Finding a crystal with a given band gap among crystals that contain aluminium

The search runs over 11 crystals that contain aluminium. The target band gap is 3.08 eV, within 0.20 eV. One candidate at a time gets an r2SCAN calculation in the unnamed plane-wave code. We start from what earlier calculations give us. That is the formation energy of every candidate, listed below.

```
candidate    structure  formation energy (eV/atom)
YScAlInO6           R3                       -3.17
SrAlGaGe2O8         P3                       -2.42
TiAlW2          P4/mmm                        0.04
LaAl2As2         P-3m1                       -0.65
BaHfAl2O6       P4/mmm                       -3.13
Al3SbAs2            Pm                       -0.48
AlCuPbAs2         Pmmm                        0.17
ZrAlCuAg          P4mm                       -0.19
AlGa4N5          I-4m2                       -0.84
SrAlGaS4        P4/nbm                       -1.54
ZrNb3Al2C2        P3m1                       -0.66
```

For crystals that contain aluminium, a higher formation energy mostly goes with a smaller band gap. That is what earlier results show. So it guides which candidate we pick. The search begins with TiAlW2. Its band gap is 0.00 eV. The result is too low, so the next formation energy should be lower. SrAlGaGe2O8 has -2.42 eV/atom. It gives 4.07 eV. Draw a straight line through the last two results. It puts the target at a formation energy of about -1.82 eV/atom. Of the crystals left, SrAlGaS4 comes nearest, at -1.54 eV/atom. It gives 3.11 eV. That result falls inside the tolerance. The search ends here with this crystal, after three runs.